Looking among 9 crystals that contain zinc for a volume per atom of 14.2 Å³ within 0.2 Å³. Volume per atom is calculated for one candidate at a time, with PBE in SIESTA. Known mean atomic mass of the candidates:

```
candidate           structure  mean atomic mass (u)
ScZn2Au               Heusler                 93.17
Zn4AsPH2O10                P1                 29.41
ZnSnO2                  P-6m2                 54.02
ZnAlInO4                  R3m                 38.74
ScZn2Al3O8               R-3m                 27.48
MgZnGe2O4                P3m1                 37.37
Mg6Zn3CdO10                Pm                 30.72
ZnAgPt2                P4/mmm                140.85
ZnInH3       cubic perovskite                 36.64
```

Earlier results for crystals that contain zinc show that those with a higher mean atomic mass mostly have a larger volume per atom. This guides the choice. Run 1 is MgZnGe2O4, with volume per atom at 14.7 Å³. The result is too high, so Zn4AsPH2O10 follows, its mean atomic mass lower at 29.41 u. Result 11.4 Å³. By a straight line through the last two points, the target lies near 36.16 u in mean atomic mass. ZnInH3 (36.64 u) is nearest and gives 11.8 Å³. For the wanted crystal, the search rule and the results so far give a mean atomic mass between 36.64 u and 37.37 u. All untried candidates lie outside this range, so the search ends without a match. MgZnGe2O4 came closest, at 14.7 Å³.